For YSc2Al3N6 (C2/m), the question is at which biaxial strain in the (001) plane the mean nearest-neighbour distance reaches 2.0439 Å, within 0.0010 Å. Calculations with PBEsol in VASP answer it one run at a time. It helps to keep in mind that the calculations cover just -2, -1, 0, +1 and +2 %, and nothing beyond these settings.

The search opens at 0 %, with a result of 2.0495 Å. It is known that stretching a crystal usually moves its atoms apart. Because the result obtained so far is too high, the next run uses −1 %, and it yields 2.0436 Å.

That result lies within the tolerance, and the search ends here, after two runs. If we interpolate between the runs, the setting for exactly 2.0439 Å comes out at about −0.95 %.